It was to be determined at which biaxial strain in the (0001) plane the density of Si7Ge (R3m) comes to 2.832 g/cm³ within 0.008 g/cm³. Calculations were performed with LAMMPS 22 Jul 2025 at the Tersoff level. Calculations can be performed only at the following settings: -2, -1, 0, +1 and +2 %.

The search was started at 0 %. The result was 2.748 g/cm³.

A value that is too low has been obtained up to this point. Since stretching a crystal usually lowers its density, the setting -2 % is selected next, and the result is 2.830 g/cm³. The target of 2.832 g/cm³ is thus met within the tolerance, and the search is ended after two runs.